### Finding the right biaxial strain in the (001) plane for the volume per atom of Ti4MnFeO8 (F-43m)

For Ti4MnFeO8 (F-43m), we want a volume per atom of 11.437 Å³ (within 0.008 Å³) and ask which biaxial strain in the (001) plane gives it. Calculations with SevenNet-0 in SevenNet 0.13.0 were used to find out. The runs were limited to -2, -1, 0, +1 and +2 %, so no other settings were available to us.

At 0 %, the result is 11.381 Å³.

So far the value is too low. We know that stretching a crystal usually gives it more volume, so the next step was +2 %, which gave 11.437 Å³.

This is close enough to 11.437 Å³, and we are done after two runs.